Calculations with PET-MAD-S 1.6 in UPET 0.3.1 are used to determine the biaxial strain in the (010) plane at which the volume per atom of Na5InS4 (P2_1/m) equals 23.148 Å³, within 0.030 Å³. The settings at which a calculation may be performed are restricted to -0.75, 0, +0.75 and +1.5 %.

A first run is made at +1.5 %, and a value of 23.574 Å³ is obtained. It is known that stretching a crystal usually gives it more volume. With the current value too high, the setting is therefore moved to 0 %, and 23.167 Å³ is obtained. The target of 23.148 Å³ is thus met within the tolerance, and the search is complete after two runs.